For NaTaN2 (R-3m), the question is which pressure yields a volume per atom of 11.40 Å³, within 0.04 Å³. The answer is sought through PBEsol calculations performed with CP2K 2026.2. Calculations are available only at the following settings: 0, 2.5, 5, 7.5 and 10 GPa.

At 0 GPa, the initial calculation yields 11.82 Å³.
At this stage the result is too high. It is known that pressure lowers the volume per atom. The search therefore moves to 5 GPa, where the value is 11.41 Å³.
This lies within the tolerance, and the search ends here.